# Which biaxial strain in the (0001) plane gives B2PN (R3m) the wanted density

The aim was to find the biaxial strain in the (0001) plane at which the density of B2PN (R3m) reached 3.26 g/cm³, within 0.01 g/cm³. Calculations with PBEsol in GPAW were used. Runs were possible only at -2.4, -1.6, -0.8 and 0 %.

The first run, at 0 %, gave 3.17 g/cm³.

The value so far was too low. Since stretching a crystal usually lowers its density, the next run used −0.8 %, which gave 3.22 g/cm³.

The last two results, joined by a straight line, pointed to about −1.44 %. The nearest setting was −1.6 %, which gave 3.26 g/cm³.

That met the target of 3.26 g/cm³ within the tolerance, which closed the search.

All runs described above are listed below in the order in which they were made.

```
strain (%)  density (g/cm³)
0                      3.17
−0.8                   3.22
−1.6                   3.26
```